Among 11 crystals of space group P-43m, one is sought whose density equals 5.032 g/cm³ within 0.100 g/cm³. The candidates are calculated one after the other with LDA in VASP.

The mean atomic mass is known for every candidate and is given in the following table.

| candidate | mean atomic mass (u) |
|---|---|
| Ga3AlN4 | 37 |
| Zr3SiO8 | 36 |
| ZnCd3S4 | 66 |
| Si3N4 | 20 |
| MgZn3S4 | 44 |
| Si7Ge | 34 |
| GaAl3N4 | 26 |
| Al3GaSb4 | 80 |
| Zn3CdS4 | 55 |
| Zn3CdSe4 | 78 |
| H4BrN | 16 |

The choice is guided by earlier results for crystals of space group P-43m: where the mean atomic mass is higher, the density is mostly higher as well.

For MgZn3S4, the first candidate, the calculation gives 3.744 g/cm³. The value is too low. Taking ZnCd3S4 next, whose mean atomic mass is 66 u and thus higher, gives 4.884 g/cm³. To raise the result, the search moves to a higher mean atomic mass: Zn3CdSe4, with 78 u, gives 5.635 g/cm³. Since the required mean atomic mass should lie between 66 u and 78 u, as the results and the guiding rule indicate, and since no untried candidate has a mean atomic mass in that interval, the search closes without a result. The closest value found was ZnCd3S4's, 4.884 g/cm³.